### A target density among crystals that contain zirconium

Among 10 crystals that contain zirconium, one with a density of 4.188 g/cm³, within 0.100 g/cm³, is sought. Candidates are calculated one at a time with PET-OMAD-S+D3(BJ) in UPET.

Each candidate comes with a known mean atomic mass:

| candidate | structure | mean atomic mass (u) |
|---|---|---|
| ZrSe2 | P4_2/nmc | 83 |
| ZrHfPb2S6 | Pmc2_1 | 88 |
| ZrHf3O8 | Amm2 | 63 |
| ZrPbN2 | P3m1 | 82 |
| ZrTi3O8 | Cm | 30 |
| ZrGe2N4 | R3m | 42 |
| ZrSiO4 | Cmmm | 31 |
| ZrTiPb2O6 | Amm2 | 65 |
| La2Zr2O7 | Fd-3m | 52 |
| Zr3HfSi4Se4 | I4mm | 73 |

Within crystals that contain zirconium, mean atomic mass and density mostly rise together in earlier results, with a higher mean atomic mass giving a higher density. This guides which candidate comes next.

The search starts with ZrGe2N4, which gives 6.256 g/cm³. Since the value is too high, ZrTi3O8 follows, with its lower mean atomic mass of 30 u. The result is 4.238 g/cm³. It is therefore the crystal that was sought, and no further candidates need checking.